This page records a search for the pressure that brings the lattice parameter a of BaTiO3 (cubic perovskite) to 3.991 Å (tolerance 0.002 Å), using rigid-ion Morse as implemented in LAMMPS. Results can be obtained at 0, 1.5, 3 and 4.5 GPa, but not at intermediate or further settings.

The first run, at 0 GPa, gives 4.003 Å. The result up to this point is too high. Given that pressure usually shortens the lattice parameters, the setting 1.5 GPa is taken next, and it gives 3.991 Å. As this lies within the tolerance around the target value, 3.991 Å, the search stops here after two runs.